Which value of the strain along [111] under uniaxial stress gives BaZrO3 (cubic perovskite) the required uniaxial stress

Here is a search problem. For BaZrO3 (cubic perovskite), at which strain along [111] under uniaxial stress does the uniaxial stress come to -2.306 GPa within 0.200 GPa? The runs use PBE in SIESTA 5.4.2. Only the settings -1, -0.5, +0.5 and +1 % are open to us, so we work with these.

We start at +1 %. The result is 2.135 GPa. The value so far is too high. Since more stretching needs more tensile stress, the next setting should be +0.5 %. It gives 1.073 GPa. From the last two results, a straight line suggests about -1.09 %. So we try -1 %, the nearest available setting. The result is -2.243 GPa. That is within the tolerance of the target, so no further runs are needed.